Finding the strain along [110] under uniaxial stress at which AlAgTe2 (I-42d) reaches the wanted uniaxial stress

I wanted to find the strain along [110] under uniaxial stress at which AlAgTe2 (I-42d) has a uniaxial stress of -0.402 GPa (tolerance 0.070 GPa), so I ran UPET with PET-OMAD-S at several settings. Any run I do has to be at one of -1.6, -0.8, +0.8 and +1.6 %, as no other settings are possible.

My first run, at +0.8 %, gave 0.332 GPa. The value so far was too high. Since more stretching needs more tensile stress, I knew which side to go to, and the next run at -0.8 % gave -0.399 GPa. This is close enough to -0.402 GPa, and the search ended with that run.